Aim: find the biaxial strain in the (001) plane at which the mean nearest-neighbour distance of ZrHf3O8 (P-42m) reaches 2.0637 Å, within 0.0007 Å. Calculations with PET-MAD-S 1.6 in UPET answer this. The choice of setting is limited to -0.5, 0, +0.5 and +1 %.

At 0 %, the first run gives 2.0586 Å. Result so far: too low. From physics, stretching a crystal usually moves its atoms apart. The search therefore continues with +0.5 %, which gives 2.0634 Å. This is within the tolerance. The search ends.